### Finding the pressure at which ScRu (CsCl type) reaches a target change in volume per atom

Calculations with PBEsol in VASP 6.6.1 are used to determine the pressure at which the change in volume per atom of ScRu (CsCl type) equals -2.86 %, within a tolerance of 0.20 %. Each run must use one of the following settings: 2, 4, 6 and 8 GPa.

A first calculation is made at 4 GPa. The result is -2.39 %. This is too high. Since a single run does not show in which direction to proceed, a second run is made at 6 GPa. It gives -3.49 %. The search ends without a setting that meets the tolerance. Between the neighbouring settings 4 GPa and 6 GPa the result passes the target of -2.86 %, yet both results lie outside the tolerance. The best available is 4 GPa, which gives -2.39 %, and a straight-line estimate puts the target at about 4.9 GPa.